**Setting the band gap of BaCl2 (Pnma) by varying the biaxial strain in the (100) plane**

Using PBEsol in CP2K, we search for the biaxial strain in the (100) plane at which the band gap of BaCl2 (Pnma) equals 4.788 eV, give or take 0.007 eV. Calculations are available only at -0.75, 0, +0.75 and +1.5 %, so the answer has to be one of these settings.

At +0.75 %, the starting point, the result is 4.884 eV. We are above the target, but one result is not enough to fix the direction. A run at +1.5 % gives 4.924 eV.

Drawing a straight line through the last two results, we expect the target near -1.05 %. We therefore run at -0.75 %, the closest available setting, and obtain 4.783 eV. We have thus reached 4.788 eV within the tolerance, and the search finishes here.